**Search over biaxial strain in its plane for a prescribed minimum direct gap of MoS2 (single layer)**

We sought the biaxial strain in its plane at which the minimum direct gap of MoS2 (single layer) reaches 1.419 eV, within 0.030 eV, using PBE calculations in CP2K 2026.2. Runs are available at -2.4, -1.2, 0, +1.2 and +2.4 % and at no other settings.

At 0 %, the calculated value is 1.676 eV. This is too high, and since a single run does not indicate which direction to take, a second run was performed at −1.2 %. It gives 1.813 eV. A straight line through the last two runs reaches the target at about +2.3 %. The nearest available setting is +2.4 %, which gives 1.436 eV. With the target of 1.419 eV now matched within the tolerance, the search ends after three runs.